The search covers 9 crystals that contain molybdenum. Goal: a minimum direct gap of 2.23 eV, within 0.04 eV. Each candidate is run separately with vdW-DF-C09 in SIESTA. The crystal structures were relaxed beforehand with rev-vdW-DF2.

Each candidate comes with a known mean atomic mass, as follows:

```
candidate   structure  mean atomic mass (u)
MoS2         P6_3/mmc                 53.36
Mo4Te7Se           Pm                113.00
WMoTe3S        Pmc2_1                115.77
Mo2Te3S            Cm                101.13
W2Mo2TeSe7       P3m1                103.33
WMo3Te6Se2       P3m1                116.27
WMo3Te5Se3       P3m1                112.22
WMoO6          Pmc2_1                 46.97
WMoTe2Se2          Cm                115.49
```

In earlier results on crystals that contain molybdenum, mean atomic masses and minimum direct gaps mostly move in opposite directions: a higher mean atomic mass, a smaller minimum direct gap. That guides the choice. The first candidate is Mo4Te7Se. Its minimum direct gap comes out as 0.81 eV. To bring the value up, the next candidate has a lower mean atomic mass: WMoO6 (46.97 u). It returns 2.22 eV. With this result, the crystal sought is identified.